This entry records a search for the biaxial strain in the (001) plane at which Ga2CuO4 (spinel) has a density of 5.868 g/cm³, to within 0.010 g/cm³. All runs use PBE in VASP 6.6.1. No settings other than -4.5, -3, -1.5 and 0 % could be computed in this series.

The first run, at −4.5 %, gave 6.081 g/cm³.
The present result is too high, and because stretching a crystal usually lowers its density, the appropriate side of the range is clear. The next run, at −3 %, returned 5.992 g/cm³.
A straight line through the last two runs reaches the target at about −0.9 %. The nearest available setting, −1.5 %, gave 5.914 g/cm³.
According to a linear estimate based on the last two runs, the target lies at about −0.6 %. The nearest possible setting is 0 %, and it gave 5.864 g/cm³.
This result falls within the accepted tolerance around the target of 5.868 g/cm³. No further setting was tested.